**CdPSe3 (single layer): finding the right biaxial strain in its plane for a target band gap**

What biaxial strain in its plane puts the band gap of CdPSe3 (single layer) at 1.29 eV? Within 0.02 eV is good enough. We try settings one by one with WC in FLEUR. The geometries here were relaxed with PBEsol first. These calculations used them as they were. We can't pick any setting we like. We can run at 0, +1, +2 and +4 %, and only there.

First run: 0 %. Result: 1.42 eV. Too high at the extreme setting. So we can drop that end and look only the other way. +1 % is next. The result is 1.30 eV. This one is within the tolerance. So we are finished. It took two runs.